The aim of this search is to identify, among 13 crystals of two elements, one whose effective electron mass equals 0.527 mₑ to within 0.020 mₑ. Each candidate was calculated individually with Quantum ESPRESSO 7.5 at the PBE level.

Earlier calculations provide the band gap for every candidate. These values are collected in the following table.

| candidate | band gap (eV) |
|---|---|
| ScN (P6_3/mmc) | 0.457 |
| BaO2 (I4/mmm) | 2.338 |
| SnO2 (I4/m) | 1.698 |
| Si3Ge (P-4m2) | 0.385 |
| ZrO2 (P4_2/nmc) | 4.041 |
| SrF2 (Pnma) | 6.992 |
| Si3N4 (I-43d) | 4.042 |
| BaCl2 (fluorite) | 5.487 |
| BAs (wurtzite) | 1.151 |
| SnO2 (P3_121) | 1.873 |
| GaN (wurtzite) | 1.739 |
| In2O3 (P-3m1) | 0.561 |
| Si5Ge3 (P-43m) | 0.533 |

Previous results for crystals of two elements show a general tendency for the effective electron mass to be larger when the band gap is larger, and candidates were chosen with this in mind.

The first candidate is Si5Ge3, for which the effective electron mass comes out at 0.327 mₑ.

This is too low, so a crystal with a larger band gap was chosen next: BaO2, with a band gap of 2.338 eV. It gives 0.587 mₑ.

A straight line through the last two results puts the target at a band gap of about 1.921 eV. Of the remaining candidates, SnO2 (P3_121) comes closest (1.873 eV), and it gives 0.372 mₑ.

The search ended without success. Judging from the values already computed and from the rule by which candidates were chosen, a suitable crystal would have its band gap in the range 1.873 eV to 2.338 eV. No remaining candidate meets this condition. Of those calculated, BaO2 came closest, at 0.587 mₑ.